Searching crystals that contain gallium for a target Debye temperature

Which of 12 crystals that contain gallium has a Debye temperature of 463.6 K, within 9.0 K? The Debye temperature is calculated for one candidate at a time. The calculations use LDA in CP2K 2026.2.

Earlier calculations give the mean nearest-neighbour distance of each candidate. The table lists them.

```
candidate      structure  mean nearest-neighbour distance (Å)
GaIn3H12            R-3m                                1.829
Ga3InSb3As            Cm                                2.561
GaAgSe2            I-42d                                2.454
Al3GaSb4              Pm                                2.632
AlGa2N3            I-4m2                                1.908
Al2GaInS6             R3                                2.381
Al2GaAs2P           P3m1                                2.393
Zn2GaAgS4          I-42m                                2.303
AlGaIn2Sb3As        Amm2                                2.598
AlGaBiAs      I2_12_12_1                                2.516
Ga4P3N             P-43m                                2.144
Ga2SbP             P-4m2                                2.441
```

Among crystals that contain gallium, a larger mean nearest-neighbour distance mostly goes with a lower Debye temperature. Earlier results show this. We use it to pick the next candidate. The first calculation is for Ga2SbP. It gives a Debye temperature of 329.4 K. This lies below the target. A smaller mean nearest-neighbour distance should help. Zn2GaAgS4 is taken next, with a mean nearest-neighbour distance of 2.303 Å. The result is 318.6 K. This step went the wrong way. Zn2GaAgS4 was chosen for its mean nearest-neighbour distance, but the result moved away. The mean nearest-neighbour distance alone does not decide. The search continues. Being too low, the result pointed to a smaller mean nearest-neighbour distance. AlGa2N3 (1.908 Å) was calculated next and gave 695.4 K. A linear estimate from the last two results gives a mean nearest-neighbour distance of about 2.151 Å. Ga4P3N is nearest among those left. Its mean nearest-neighbour distance is 2.144 Å, and it gives 463.7 K. This crystal meets the target of 463.6 K. The search is complete.